A search was undertaken among 13 crystals that contain sodium for an effective electron mass of 0.35 mₑ, within 0.02 mₑ. Candidates are treated individually, with r2SCAN in VASP.

Earlier calculations provide the minimum direct gap for every candidate, as set out in the following table.

| candidate | structure | minimum direct gap (eV) |
|---|---|---|
| NaMgAlSe3 | C2/c | 1.92 |
| Na3LuF6 | P2_1/c | 6.44 |
| Rb2NaInF6 | Fm-3m | 6.44 |
| NaGeI3 | R3m | 1.24 |
| Na3SrYSe4 | P-43m | 3.14 |
| NaP3H2O9 | P-1 | 6.47 |
| NaInW2O8 | I-4 | 2.69 |
| CsNaCl2 | Cmcm | 5.49 |
| NaBiO2 | R-3m | 1.95 |
| NaTlSe2 | R-3m | 0.61 |
| Na2CO3 | C2/m | 4.96 |
| NaSbF6 | Fm-3m | 6.11 |
| NaTlCl3 | Fm-3m | 1.66 |

For crystals that contain sodium, a larger minimum direct gap has mostly been accompanied by a larger effective electron mass in earlier results. This relation is used to direct the search.

The search started from NaGeI3, for which the calculated effective electron mass is 0.27 mₑ. Because the result is too low, a candidate with a larger minimum direct gap followed, namely NaBiO2 with 1.95 eV. The calculated value is 0.36 mₑ. This identifies the crystal sought, and no further candidates need to be examined.